The search covers 10 films that contain sulfur and looks for an electron affinity of 3.05 eV ± 0.07 eV. Each candidate gets its own LDA calculation in PySCF. These calculations use structures relaxed earlier with r2SCAN. The table lists the band gap of every candidate, taken from earlier calculations.

```
candidate         crystal structure    film  band gap (eV)
Cd2SeS(100)                  P4/nmm   8.0 Å            0.6
Pb7SeS6(100)                   C2/m   8.6 Å            0.6
KBiS2(11-20)                   R-3m   8.2 Å            1.9
HfSnS4(110)                    Imma  10.3 Å            1.0
Pb2SeS(100)                  P4/nmm   8.5 Å            1.0
Pb3Se2S(001)                   Immm  12.8 Å            0.8
KInS2(11-20)                   R-3m   7.8 Å            2.2
Cd3SeS2(110)                 Cmc2_1  12.6 Å            1.3
Ag2S(100)                  P4_32_12   8.9 Å            0.8
In4CdSb4S(11-20)                R3m   4.5 Å            1.2
```

For films that contain sulfur, earlier results link a larger band gap to a smaller electron affinity in most cases. The search uses this to pick candidates. For Pb7SeS6(100), the first candidate, the calculation gives 4.37 eV. The result exceeds the target. We move to a larger band gap and pick Cd3SeS2(110) (1.3 eV), which gives 4.70 eV. Against the rule of thumb, Cd3SeS2(110) lands further from the target. The band gap is clearly not the only factor. Since the value is too high, we choose KInS2(11-20), whose band gap is larger at 2.2 eV. Its result is 3.07 eV. This crystal is the one the search looks for, and the search ends after three runs.